## The volume per atom of SiC (P6_3mc) as a function of pressure

The aim is the pressure that brings the volume per atom of SiC (P6_3mc) to 10.04 Å³ within 0.02 Å³. The calculations use PBEsol in ABINIT. Calculations are available only at 0, 2.5, 5, 7.5 and 10 GPa.

At 0 GPa, the first calculation yields 10.32 Å³.

It is known that pressure lowers the volume per atom. As the result was too high, the search moved to 5 GPa and obtained 10.10 Å³.

A straight line through the last two runs reaches the target at about 6.4 GPa. The nearest available setting, 7.5 GPa, gives 9.99 Å³.

Although 10.04 Å³ falls between the results for the adjacent settings 5 GPa and 7.5 GPa, neither lies within the tolerance. The closest result is 9.99 Å³, from 7.5 GPa. A linear estimate between the two places the target at about 6.4 GPa.

The following table summarizes all runs in the order in which they were carried out.

```
pressure (GPa)  volume per atom (Å³)
0                              10.32
5                              10.10
7.5                             9.99
```